**The density of crystals that contain zirconium: selecting a candidate with a desired value**

The search covers 12 crystals that contain zirconium, of which one with a density of 7.61 g/cm³, to within 0.20 g/cm³, is required. Each candidate is calculated individually with r2SCAN in VASP.

The table below gives the mean atomic mass of every candidate, which is known in advance.

| candidate | mean atomic mass (u) |
|---|---|
| Zr2Hf4CN5 (Cm) | 81.54 |
| Zr3Hf4N7 (R-3m) | 77.55 |
| ZrSi2GeO8 (C2) | 29.00 |
| ZrTiSe4 (Pmmn) | 75.83 |
| Zr2TiPb3O9 (Pm) | 66.39 |
| Zr8SiCN6 (C2/m) | 53.37 |
| BaCa3Zr4O12 (P-42m) | 40.72 |
| ZrCo6Si3Ge3 (P-6m2) | 57.46 |
| ZrTiPb2O6 (P4/mmm) | 64.95 |
| ZrNb3C4 (R-3m) | 52.25 |
| ZrHfTi2N2 (Amm2) | 65.58 |
| Zr2SiGe (Pmmm) | 70.79 |

Among crystals that contain zirconium, a higher mean atomic mass has in earlier results mostly gone together with a higher density. The search draws on this tendency. The first calculation, for BaCa3Zr4O12, gives a density of 4.96 g/cm³. Since the value falls short of the target, the next candidate should have a higher mean atomic mass. The choice falls on ZrCo6Si3Ge3 (57.46 u), which gives 7.71 g/cm³. Accordingly, this is the crystal that was looked for, and no further candidates need be examined.